The task is to find the biaxial strain in the (100) plane at which the mean nearest-neighbour distance of BaSrZrNbO6 (P4mm) reaches 2.2042 Å, within 0.0020 Å. PET-OMAD-S calculations in UPET 0.3.1 provide the answer. We can run calculations only at -2.4, -1.2, 0, +1.2 and +2.4 %.

The first run, at 0 %, gives 2.1972 Å. The current result is too low, and stretching a crystal usually moves its atoms apart. The search therefore tries +1.2 % next and obtains 2.2048 Å. This lies within the tolerance around the target of 2.2042 Å, so the search stops after two runs.